Locating a wanted minimum direct gap among crystals of space group P-42m

This entry identifies which of 12 crystals of space group P-42m has a minimum direct gap of 1.99 eV, within 0.10 eV. It calculates the minimum direct gap for one candidate at a time with PBE in VASP.

Earlier calculations give the formation energy of each candidate, as the following table lists.

```
candidate	formation energy (eV/atom)
NaLi2ZrCuSe4	-1.068
Li2MgI4	-1.252
MgZn6CdS8	-0.848
Sc2HgS4	-1.184
Al6GaBN8	-1.147
Ga4SbAsP2	-0.284
Si14GeSn	0.043
Ga2HgS4	-0.521
Y2GaInN4	-0.728
B4SbAs2P	0.058
ZrHf2SnO8	-2.993
AlGa6InN8	-0.485
```

Earlier results for crystals of space group P-42m show that those with a higher formation energy mostly have a smaller minimum direct gap. This guides the choice of candidates.

The first result, for AlGa6InN8, is 1.39 eV. The result falls short of the target. The search moves to a lower formation energy and takes MgZn6CdS8 (-0.848 eV/atom), which gives 1.95 eV. The search ends here, after two runs, with this crystal as the answer.